Matching a set value of degree of spin polarisation near the Fermi level in a screen of crystals of the Cu3Au type

It was to be determined which of 8 crystals of the Cu3Au type has a degree of spin polarisation near the Fermi level of 56.7 % within 2.0 %. Candidates were calculated one after the other using Elk at the WC level. Structural relaxation had been performed with PBEsol before the calculations reported here. For all candidates, the mean atomic mass was known beforehand. The values are given below.

| candidate | mean atomic mass (u) |
|---|---|
| LiFe3 | 44 |
| Fe3Au | 91 |
| ErGa3 | 94 |
| MnZn3 | 63 |
| ZnFe3 | 58 |
| Co3Pt | 93 |
| Fe3Ag | 69 |
| ZnNi3 | 60 |

Since, for crystals of the Cu3Au type, a higher mean atomic mass has mostly been accompanied by a higher degree of spin polarisation near the Fermi level in earlier results, candidates are chosen with this in view.

ZnFe3 was calculated first, yielding a degree of spin polarisation near the Fermi level of 16.4 %. The value falls short of the target. Accordingly, Fe3Au, whose mean atomic mass is higher at 91 u, was calculated next and yielded 63.3 %. The value exceeds the target. Accordingly, Fe3Ag, whose mean atomic mass is lower at 69 u, was calculated next and yielded 57.5 %. This crystal is therefore the one that was sought, and the search is ended.